Our goal is a density of 9.53 g/cm³ for TaCrC2 (P-6m2), within 0.03 g/cm³, and the setting we can change is the pressure. We find it by running PBE calculations in CP2K 2026.2. Only the following settings are open to us for calculations: 0, 5, 10 and 20 GPa. Any answer must come from one of these.

Our first calculation is at 0 GPa, and the result is 9.17 g/cm³. Let us use what we know from physics. The current value is too low, and pressure raises the density. That points us toward 5 GPa, and the calculation gives 9.35 g/cm³.

A linear estimate from the last two runs puts the target at about 10.0 GPa. The nearest setting we can use is 10 GPa, which gives 9.52 g/cm³. We have reached 9.53 g/cm³ within the tolerance, and the search ends here.